The task is to find the pressure at which GeSnO4 (Cmmm) has a volume per atom of 10.98 Å³, within 0.02 Å³. The calculations are carried out with rev-vdW-DF2 in CP2K 2026.2. The set of available settings is limited to 0, 2.5, 5 and 7.5 GPa.

The first calculation is made at 2.5 GPa and gives 11.13 Å³.

The value so far is too high. Since pressure lowers the volume per atom, the next setting should be 7.5 GPa, which gives 10.85 Å³.

A straight line through the last two runs reaches the target at about 5.2 GPa. The nearest available setting is 5 GPa, which gives 10.98 Å³.

This result is close enough to the target, so no further runs are needed.